At which biaxial strain in the (0001) plane does the density of SiGe (P-6m2) reach 3.759 g/cm³, within 0.010 g/cm³? This is determined by calculations with PBE in CP2K 2026.2. No settings other than -1.6, -0.8, 0, +0.8 and +1.6 % were considered in the calculations.

First, a run at -0.8 % is performed, giving 3.846 g/cm³. The next run used +0.8 %, which gave 3.740 g/cm³. This setting was chosen on the side indicated by physics, since stretching a crystal usually lowers its density and the preceding value was too high. The target lies between the results at -0.8 % and +0.8 %, so 0 %, which lies between them, is taken next. It gives 3.793 g/cm³. Although 3.759 g/cm³ is bracketed by the results for 0 % and +0.8 %, which are neighbouring settings, neither result is close enough to it. No finer setting is available. The best result is 3.740 g/cm³, for +0.8 %, and linear interpolation puts the target at about +0.51 %.